Among 9 crystals that contain zirconium, a crystal is sought whose formation energy is -1.9294 eV/atom ± 0.0800 eV/atom. Candidates are calculated one by one with LDA in VASP. The mean atomic mass of each candidate is already known and is listed below.

```
candidate	structure	mean atomic mass (u)
ZrGeO4	Pmmn	38
Sr2ZrHfS6	I4/m	64
SrCaZrTiO6	P-42_1m	36
ZrTiPb2O6	Pmm2	65
ZrTiCN	R3m	41
ZrTiSn2S2O4	I4mm	50
Sr2ZrNbO6	P4/mmm	46
ZrNiGe2	Pmn2_1	74
ZrHfN2	P-3m1	74
```

In earlier results for crystals that contain zirconium, the formation energy mostly rises with the mean atomic mass: a higher mean atomic mass goes with a higher formation energy. The candidates are chosen accordingly.

1. Starting with SrCaZrTiO6, the calculated formation energy is -3.6234 eV/atom.
2. Too low. Next: Sr2ZrHfS6, with a higher mean atomic mass (64 u). Result: -1.9319 eV/atom.

The tolerance is met, and this crystal is the one looked for. The search took two runs.